The task is to determine the strain along [0001] under uniaxial stress that brings the density of Zr3CN (R-3) to 6.858 g/cm³, allowing a deviation of 0.005 g/cm³. Each run is a PBEsol calculation in the unnamed plane-wave code. Consider only -1.6, -0.8, 0, +0.8 and +1.6 %, since runs at any other setting are not possible here.

At 0 %, the calculation yields 6.830 g/cm³. The current result is too low. It is known that stretching a crystal usually lowers its density. The search therefore moves to -0.8 %, which gives 6.856 g/cm³. The tolerance is satisfied, and the search is complete.